Screening crystals that contain indium for a target maximum zone-centre phonon frequency without LO shift

The question here is which of 14 crystals that contain indium has a maximum zone-centre phonon frequency without LO shift of 225.37 cm⁻¹, to within 20.00 cm⁻¹. I calculated the maximum zone-centre phonon frequency without LO shift of the candidates one after another with LDA, using SIESTA.

From earlier calculations, I compiled the volume per atom of all candidates, as listed below.

| candidate | structure | volume per atom (Å³) |
|---|---|---|
| InBSbN | R3m | 16.87 |
| In3AgAs2Se2 | P-4m2 | 27.46 |
| KIn2Cl3 | Immm | 29.16 |
| GaInAs2 | P3m1 | 25.19 |
| InTlPt | half-Heusler | 22.14 |
| Al3InAs4 | P-43m | 23.84 |
| Ti3In | Cu3Au type | 16.87 |
| In2CdO4 | spinel | 13.67 |
| GaIn2As2P | Imm2 | 25.04 |
| KInO2 | R-3m | 16.52 |
| In3As2P | I-4m2 | 26.90 |
| ZnIn2O4 | spinel | 12.46 |
| InTe | I4/mcm | 29.75 |
| InSn2N | P6_3/mmc | 19.97 |

Within crystals that contain indium, earlier calculations show that the maximum zone-centre phonon frequency without LO shift mostly moves against the volume per atom, such that a larger volume per atom means a lower maximum zone-centre phonon frequency without LO shift. The search followed this trend.

1. The first candidate was In2CdO4, for which I obtained a maximum zone-centre phonon frequency without LO shift of 603.10 cm⁻¹.
2. This is too high, so I turned to a crystal with a larger volume per atom: Al3InAs4, whose volume per atom is 23.84 Å³. It gave 368.25 cm⁻¹.
3. The value exceeds the target. I therefore chose a candidate with a larger volume per atom, namely In3AgAs2Se2 (27.46 Å³), and obtained 229.03 cm⁻¹.

This agrees with 225.37 cm⁻¹ within the tolerance, so no further candidates needed to be examined.